Calculations with PBEsol in VASP 6.6.1 were used to determine the strain along [010] under uniaxial stress for which MnCoNi6 (Pmm2) reaches a density of 9.08 g/cm³, within 0.01 g/cm³. The available runs are restricted to -1, 0, +1 and +2 %, and intermediate settings were not computed.

A first calculation at 0 % yields 9.12 g/cm³. It is known that stretching a crystal usually lowers its density. As the value so far is too high, the search turned to +1 %, where the result was 9.08 g/cm³. The result falls within the tolerance, so no further runs are needed. In total the search took two runs.